### Setting the biaxial strain in the (0001) plane for a target minimum direct gap in Zn2SeS (P3m1)

The task is to find the biaxial strain in the (0001) plane at which Zn2SeS (P3m1) has a minimum direct gap of 1.724 eV, within 0.002 eV. Calculations with MS2, run in GPAW, provide the answer. These calculations start from structures that had already been relaxed with PBE. The available runs cover -4.5, -3, -1.5 and 0 % and nothing in between.

Starting from 0 %, the calculation gives 1.731 eV.

An extreme setting was tried first, and the result was too high. The settings on the far side of it do not exist, so the search turns to -1.5 %. This run gives 1.725 eV. This result falls inside the tolerance, and the search stops here.